### Following the density of Si6SnC3 (Cm) as the pressure changes, up to the target value

Here the task is to find which pressure gives Si6SnC3 (Cm) a density of 3.911 g/cm³, within 0.010 g/cm³, and GFN1-xTB calculations in tblite 0.8.0 do the work. Now, runs can be done at 0, 3, 6 and 9 GPa, but not at any other setting.

We start at 0 GPa, which gives 3.754 g/cm³. The value so far is too low, and since pressure raises the density, the next setting to try is 3 GPa, which gives 3.837 g/cm³. From the last two runs, a straight line suggests about 5.7 GPa. So 6 GPa is next, being the nearest we have, and it comes out at 3.915 g/cm³. So 6 GPa is the setting we were after, with 3.915 g/cm³ against a target of 3.911 g/cm³. That took three runs.

Below, the runs we just went through are gathered into a single table, kept in the order they were done.

```
pressure (GPa)  density (g/cm³)
0                         3.754
3                         3.837
6                         3.915
```